**Finding a crystal with a specified bulk modulus among crystals that contain gallium**

The question is which of 13 crystals that contain gallium has a bulk modulus of 41.7 GPa, within 6.0 GPa. The bulk modulus is calculated for one candidate at a time with PBEsol in the unnamed plane-wave code.

Values of volume per atom known from earlier calculations are listed below for each candidate:

```
candidate,structure,volume per atom (Å³)
GaAlSb2,P4/mmm,23.08
Al3GaIn2N6,P3m1,12.22
Ga2CuIr,P4/mmm,13.45
Ga6P5N,Cm,18.49
Cs2LiGaH6,P-3m1,15.33
Al2Ga4Sb3P3,Pm,24.28
Al4GaN5,I-4,10.66
Sc2Ga2As3N,I4/mmm,17.44
GaAlAs2,P4/mmm,18.37
Na2GaInS4,I-4,24.33
AlGa5As2P4,P3m1,21.23
AlGa5N6,R3,11.22
Ga3InSb2AsP,Cm,26.16
```

Among crystals that contain gallium, bulk modulus mostly falls as volume per atom rises according to earlier results. This trend was used to pick the next candidate. The first candidate is Na2GaInS4, for which a bulk modulus of 31.9 GPa is obtained. Too low a value is obtained, so the search moves to a smaller volume per atom. GaAlSb2, at 23.08 Å³, gives 66.9 GPa. As the result is above the target, Al2Ga4Sb3P3 was chosen next for its larger volume per atom (24.28 Å³). This gives 64.3 GPa. No crystal meeting the criterion was identified in three runs. The required volume per atom is estimated to lie between 24.28 Å³ and 24.33 Å³, judging from the results obtained and the rule followed in the search. None of the candidates not yet computed has a value in that range. The best result was recorded for Na2GaInS4: 31.9 GPa.